Looking for the share of Ca replaced by Pb that gives CaSe (rock salt) a Grüneisen parameter of 2.17 (within 0.04). Using PET-OMAD-S in UPET. Settings are limited to 0, 25, 50, 75 and 100 %. Other values cannot be run.

First calculation at 25 % gives 1.57.

Too low. One run does not show which way to go. Second run at 0 %: 1.40.

Wrong way. Tried the other side, at 50 %: 1.82.

From a straight line through the last two results: about 92 %. Nearest setting, 100 %, gives 2.18.

That is within the tolerance. We stop here.